## The electron affinity of films that contain selenium and the search for a match

Can one of 14 films that contain selenium reach an electron affinity of 4.44 eV? A match within 0.05 eV counts. We test candidates one after another with r2SCAN, run in VASP. Past calculations have worked out the band gap for each of these crystals. The table below collects them.

<table>
<tr><th>candidate</th><th>crystal structure</th><th>film</th><th>band gap (eV)</th></tr>
<tr><td>SnPbTeSe(11-20)</td><td>R3m</td><td>8.8 Å</td><td>1.1</td></tr>
<tr><td>Pb2TeSe(110)</td><td>P4mm</td><td>6.3 Å</td><td>1.4</td></tr>
<tr><td>Ge2TeSe(010)</td><td>Cm</td><td>6.1 Å</td><td>0.9</td></tr>
<tr><td>MgZnSe2(10-10)</td><td>R-3m</td><td>6.6 Å</td><td>0.6</td></tr>
<tr><td>In4CdP4Se(11-20)</td><td>R3m</td><td>4.2 Å</td><td>2.1</td></tr>
<tr><td>Cd5Se2S3(100)</td><td>I-4m2</td><td>4.2 Å</td><td>2.3</td></tr>
<tr><td>Zn5SeS4(100)</td><td>Imm2</td><td>3.8 Å</td><td>3.3</td></tr>
<tr><td>Sc2Ge2Te4Se(010)</td><td>Cm</td><td>5.8 Å</td><td>1.6</td></tr>
<tr><td>ZnCdSe2(11-20)</td><td>P3m1</td><td>4.1 Å</td><td>2.8</td></tr>
<tr><td>CdHgTeSe(11-20)</td><td>P3m1</td><td>9.1 Å</td><td>1.3</td></tr>
<tr><td>MnSeO3(100)</td><td>Pnma</td><td>6.0 Å</td><td>2.1</td></tr>
<tr><td>MgPbSeS(11-20)</td><td>P-6m2</td><td>7.9 Å</td><td>2.0</td></tr>
<tr><td>Zn5Te4Se(010)</td><td>Cm</td><td>8.5 Å</td><td>2.3</td></tr>
<tr><td>Cd3SeS2(110)</td><td>Cmc2_1</td><td>12.6 Å</td><td>2.0</td></tr>
</table>

Among films that contain selenium, a larger band gap mostly goes with a smaller electron affinity, according to earlier results. The search uses this to pick the next candidate. The search begins with Sc2Ge2Te4Se(010). The calculation gives 3.64 eV. To bring the value up, we need a smaller band gap. MgZnSe2(10-10) has 0.6 eV and gives 4.45 eV. That is close enough to 4.44 eV. The search among the crystals ends here.